# Y2GaInO6 (P-6m2): finding the pressure that gives a target band gap

At which pressure does the band gap of Y2GaInO6 (P-6m2) come to 4.885 eV, within 0.010 eV? This is determined here by calculations with GLLB-SC, carried out in GPAW. The crystal structures used here had been relaxed beforehand with PBEsol. Only the settings 0, 2, 4 and 8 GPa were available for the runs.

The first run, at 0 GPa, gives 4.746 eV. The opening run sat at one end of the available settings, and the value it produced was too low. The remaining candidates all lie on one side, so 4 GPa comes next. Its result is 4.886 eV. This meets the target of 4.885 eV within the tolerance, so the search stops after two runs. An interpolation between the calculated points places the exact value of 4.885 eV at about 3.97 GPa.